Finding the thickness of a film with (110) faces that gives Mg3ZnO4 (P4/mmm) a desired band gap

The question addressed here is at which thickness of a film with (110) faces the band gap of Mg3ZnO4 (P4/mmm) reaches 2.344 eV, within 0.003 eV, and it is answered by PBEsol calculations in the unnamed code. Calculations are available only at 4.2, 6.3, 8.5 and 10.6 Å, so the answer can be given only in terms of these settings.

A first calculation at 4.2 Å gives a value of 2.336 eV. With the first run at one end of the range producing a value that was too low, only settings lying on one side were left to examine. Of these, 8.5 Å came next, and the result was 2.436 eV.

The results at 4.2 Å and 8.5 Å bracket the target, and the next run accordingly uses 6.3 Å, which lies between them. It yields 2.344 eV. This falls within the tolerance around the target of 2.344 eV, so the search closes after three runs.